This search covered 13 crystals of two elements and sought a mean nearest-neighbour distance of 2.7103 Å, within 0.0300 Å. Each candidate was calculated individually with LDA using CP2K 2026.2.

Each candidate is listed below together with its known mean atomic mass.

```json
[
  {"candidate": "MgSe (rock salt)", "mean atomic mass (u)": 52},
  {"candidate": "Ti2N (rutile)", "mean atomic mass (u)": 37},
  {"candidate": "Cu3Sn (P6_3/mmc)", "mean atomic mass (u)": 77},
  {"candidate": "InN (WC type)", "mean atomic mass (u)": 64},
  {"candidate": "CsBi2 (cubic Laves)", "mean atomic mass (u)": 184},
  {"candidate": "Hg2Ge (antifluorite)", "mean atomic mass (u)": 158},
  {"candidate": "CdSe2 (Pa-3)", "mean atomic mass (u)": 90},
  {"candidate": "CoSi (NiAs type)", "mean atomic mass (u)": 44},
  {"candidate": "MoSb (NiAs type)", "mean atomic mass (u)": 109},
  {"candidate": "BP (WC type)", "mean atomic mass (u)": 21},
  {"candidate": "MgSe2 (Pa-3)", "mean atomic mass (u)": 61},
  {"candidate": "GaSi (I-4m2)", "mean atomic mass (u)": 49},
  {"candidate": "ZrZn3 (Cu3Au type)", "mean atomic mass (u)": 72}
]
```

Earlier results for crystals of two elements showed that those with a higher mean atomic mass mostly had a larger mean nearest-neighbour distance. This trend guided the choice of candidates.

For CoSi, calculated first, the mean nearest-neighbour distance came out as 2.2788 Å.

As the result was too low, MoSb followed, with a higher mean atomic mass of 109 u. It gave 2.6901 Å.

This crystal was accordingly the one sought, and no further candidates were examined after two runs.